Matching a required volume per atom within crystals of space group P-3m1 that contain chlorine

The search covers 15 crystals of space group P-3m1 that contain chlorine, and ends when a candidate with a volume per atom of 18.688 Å³, within 0.700 Å³, is found. Each PET-MAD-S 1.6 calculation is done in UPET 0.3.1. The table below gives the known mean atomic mass of every candidate.

```
candidate	mean atomic mass (u)
NaAgCl2	50.44
Li2AuCl3	52.87
Ba2MgCl6	56.85
K2AgCl3	48.74
Na3ICl2	44.46
CsTlCl2	102.05
Cu2AuCl3	71.74
In2AuCl3	88.83
Na3I2Cl	59.70
Al2GaCl9	36.89
Li2BrCl	32.31
Li5AgCl6	29.61
KTlCl2	78.59
Cs2NaCl3	65.86
KAgCl2	54.47
```

For crystals of space group P-3m1 that contain chlorine, previous results suggest that the volume per atom is mostly larger when the mean atomic mass is higher, and the candidates are chosen with this in mind.

1. Li5AgCl6 is tried first and gives 17.621 Å³.
2. Since this lies below the target, the next candidate is Li2BrCl, with a higher mean atomic mass of 32.31 u. It gives 18.603 Å³.

This is the crystal being sought, so the search ends here.